At which pressure does the Fermi velocity of Ni2AsI (R3m) come to 2.660 ×10⁵ m/s, to within 0.010 ×10⁵ m/s? Calculations with vdW-DF-cx in SIESTA are used to answer this. The crystal structures had been relaxed with r2SCAN+rVV10 before these calculations were performed. Calculations are available only at the following settings: 0, 0.5, 1 and 1.5 GPa.

At 0 GPa, the initial calculation yields 2.506 ×10⁵ m/s. At the extreme setting used first, the value was too low. This leaves only the settings on one side to be tried. The run at 1 GPa gives 2.664 ×10⁵ m/s. The result is within the tolerance, so no further run is needed. In total, two runs were made.